# Crystals that contain beryllium screened by Grüneisen parameter

This search goes through 13 crystals that contain beryllium to find a Grüneisen parameter of 0.82, within 0.04. One candidate is calculated at a time, using PBEsol in Quantum ESPRESSO.

Earlier calculations give the bulk modulus for each candidate, as listed below.

```
candidate     structure  bulk modulus (GPa)
LiBeP            P4/nmm                  65
HfBe          CsCl type                 129
BeAlNi2         Heusler                 180
Ti2BeRu          P4/mmm                 179
Be4Te3S           P-43m                  68
Be2AlRh3          P-3m1                 221
BeNi          CsCl type                 198
BeAu          CsCl type                 168
Be5Pd             F-43m                 154
Be2C       antifluorite                 207
Zn3BeSe4          P-43m                  69
BeCu          CsCl type                 159
Be2TeSe           P-4m2                  69
```

In crystals that contain beryllium, as earlier results show, the Grüneisen parameter mostly rises with the bulk modulus: a higher bulk modulus goes with a larger Grüneisen parameter. This guides the search.

First comes BeAlNi2, with a Grüneisen parameter of 1.73.

Since the value is too high, Zn3BeSe4 is chosen next for its lower bulk modulus, 69 GPa. It gives 0.84.

This is the crystal the search was aiming for.